We want to find, among 15 crystals that contain lithium, one with an effective hole mass of 0.66 mₑ give or take 0.07 mₑ. Each candidate is calculated in turn using FLEUR with PBEsol.

For reference, the candidates and their band gaps from earlier calculations are:

| candidate | structure | band gap (eV) |
|---|---|---|
| BaLi4Se2I2 | P4/mmm | 1.354 |
| LiCl | rock salt | 6.315 |
| LiZnP | half-Heusler | 1.149 |
| Na3LiBr4 | Pm-3m | 4.191 |
| BaCaLi2H6 | Fm-3m | 1.723 |
| LiMgAs | half-Heusler | 1.261 |
| CaLi4Se2I2 | P4/mmm | 2.324 |
| CaLiBi | P4/nmm | 0.683 |
| LiScTe2 | R-3m | 0.330 |
| NaLiS | P6_3/mmc | 3.003 |
| LiRePb2O6 | Fm-3m | 1.248 |
| LiInSe2 | P-4m2 | 1.183 |
| LiBiO3 | R3c | 0.818 |
| LiNbS2 | P6_3/mmc | 0.650 |
| Li4HN | I4_1/a | 1.939 |

Earlier results for crystals that contain lithium show that those with a larger band gap mostly have a larger effective hole mass. This guides which candidate to try next.

We start with LiMgAs, which gives 0.28 mₑ. That is too low, so we move to a crystal with a larger band gap: CaLi4Se2I2, at 2.324 eV. It gives 0.61 mₑ. The result lies within the tolerance, which makes this crystal the answer.